Question: at which shear strain between [0001] and [1-100] does the Fermi velocity of WN (wurtzite) reach 3.80 ×10⁵ m/s, within 0.01 ×10⁵ m/s? Calculations with PBEsol in SIESTA answer it. Runs are possible only at 0, +1.5, +3 and +4.5 %.

The first run, at 0 %, gives 4.06 ×10⁵ m/s. The first run uses the setting at one end of the range and gives a value that is too high. Only settings on one side remain, so +3 % comes next. It gives 3.89 ×10⁵ m/s. A straight line through the last two results puts the target at roughly +4.6 %. At +4.5 %, the nearest setting available, the value is 3.80 ×10⁵ m/s. This meets the target of 3.80 ×10⁵ m/s within the tolerance, and the search stops.